A search over crystals that contain palladium for a chosen value of formation energy

Our task is to find, among 8 crystals that contain palladium, a crystal whose formation energy is -0.315 eV/atom, within 0.005 eV/atom. Each candidate is calculated in turn with rev-vdW-DF2, using Quantum ESPRESSO. The following table gives the mean atomic mass of all candidates, known before the search begins.

```
candidate    structure  mean atomic mass (u)
PdBi2           I4/mmm                 174.8
PdPtTe4           P2/m                 135.3
PdSe2             Pbca                  88.1
PdCl2             C2/c                  59.1
PdPtSe4           P2/m                 102.9
AlPd3Pb2Cl2       Imm2                 103.9
PdSnSe4           P2/m                  90.2
PdPtS4            P2/m                  71.6
```

A useful guide comes from earlier results for crystals that contain palladium. Those with a higher mean atomic mass mostly have a higher formation energy, so we pick candidates with this in mind.

Our first candidate, AlPd3Pb2Cl2, has a formation energy of -0.377 eV/atom. We fall short of the target, so the next candidate is PdPtTe4, with a higher mean atomic mass of 135.3 u. Its result is -0.317 eV/atom. This crystal meets the requirement, which completes the search.